### Finding the biaxial strain in the (001) plane that gives MnWMoB2 (Cmmm) a chosen mean nearest-neighbour distance

The aim here is to find the biaxial strain in the (001) plane at which MnWMoB2 (Cmmm) has a mean nearest-neighbour distance of 2.1282 Å, within 0.0020 Å. The mean nearest-neighbour distance was calculated with PET-OMat-S in UPET 0.3.1. Runs could be performed only at -2.25, -1.5, -0.75 and 0 %.

The search begins at 0 %, with a result of 2.1408 Å. At this point the value is too high. It is known that stretching a crystal usually moves its atoms apart. Following this, we chose -1.5 %, which gives 2.1240 Å. Now the target is enclosed by the runs at -1.5 % and 0 %, and the next run is placed between them, at -0.75 %. It gives 2.1321 Å. Settings -1.5 % and -0.75 % are adjacent, and their results enclose the target of 2.1282 Å. Neither is close enough, however. The best available choice is -0.75 %, which gives 2.1321 Å. Drawing a straight line between the two results, one would expect the target near -1.11 %.